Find the biaxial strain in the (111) plane for which the strain normal to the plane of LaAlO3 (cubic perovskite) equals 0.4 %, within 0.1 %. The calculations use PET-OMAD-S and run in UPET 0.3.1. A calculation is possible at -2, -1, +1 and +2 %, but at no other setting.

The first setting is +1 %. The value there is -0.3 %. The value so far is too low. We know that a crystal that is stretched in a plane usually gets thinner across it. So the next setting is -1 %, on the side this points to. It gives 0.4 %. This meets the target of 0.4 % within the tolerance. The search took two runs.